We look for the pressure at which KI (rock salt) has a density of 3.45 g/cm³, within 0.06 g/cm³. All runs use PBE in CP2K. Calculations can be run at 0, 2, 4, 6 and 8 GPa and at no other settings.

Run 1 at 4 GPa gives 3.71 g/cm³. It is known that pressure raises the density. With the value too high, the next setting is 2 GPa, and it gives 3.42 g/cm³. This is close enough to the target, and the search ends after two runs.